Among 9 crystals of space group P3m1 that contain phosphorus, one is wanted with a band gap of 1.868 eV, give or take 0.070 eV. The band gap comes from SCAN calculations in GPAW 26.7.0, run for one candidate at a time. All calculations start from structures that had already been relaxed with PBE. The mean atomic mass of each candidate is already known and listed below.

| candidate | mean atomic mass (u) |
|---|---|
| Al2GaSb2P | 66.36 |
| CdHgPCl | 94.86 |
| In3SbAsP | 95.35 |
| Ga3SbAsP | 72.80 |
| Al3As2P | 43.63 |
| Ga4In4As5P3 | 75.36 |
| Al3SbAsP | 51.43 |
| GaAlP2 | 39.66 |
| Ga3As2P | 65.00 |

For crystals of space group P3m1 that contain phosphorus, earlier results point to a simple pattern: the mean atomic mass and the band gap tend to move in opposite directions. A higher mean atomic mass mostly means a smaller band gap, and the choice follows from that. The first crystal calculated is Ga3SbAsP. Its band gap is 0.000 eV. Too low. Moving to a lower mean atomic mass, the next choice is GaAlP2 (39.66 u), which yields 1.846 eV. That is close enough to 1.868 eV, which makes this the crystal the search was after.